The task is to determine the thickness of a film with (100) faces at which the electron affinity of In2Se3 (Imm2) reaches 4.331 eV, within 0.020 eV. This is addressed by calculations with PBE in GPAW. Only the following settings can be evaluated: 4.2, 6.2, 8.3 and 10.4 Å.

A first calculation at 10.4 Å yields 4.527 eV.
With the first run at the limit of the range giving too high a value, the remaining settings all lie on one side of it. Of these, 8.3 Å is taken next. The result is 4.412 eV.
The direction was correct but the step too short. Continuing to 6.2 Å gives 4.340 eV.
This satisfies the tolerance, and the search is concluded.

A summary of the runs, arranged in the order in which they were made, is given in the following table.

```
thickness (Å)	electron affinity (eV)
10.4	4.527
8.3	4.412
6.2	4.340
```